### Work function of HfC (rock salt) and the thickness of a film with (001) faces required for a given value

The task is to find the thickness of a film with (001) faces at which HfC (rock salt) has a work function of 3.994 eV, to within 0.040 eV. The answer is sought through PBE calculations in VASP 6.6.1. The settings open to calculation are restricted to 4.7, 7, 9.3 and 11.6 Å.

At 11.6 Å, the starting point, the result is 4.152 eV. At the extreme setting used first, the value was too high. This leaves only the settings on one side to be tried. The run at 9.3 Å gives 3.982 eV. The target of 3.994 eV is met at 9.3 Å, with 3.982 eV, after two runs.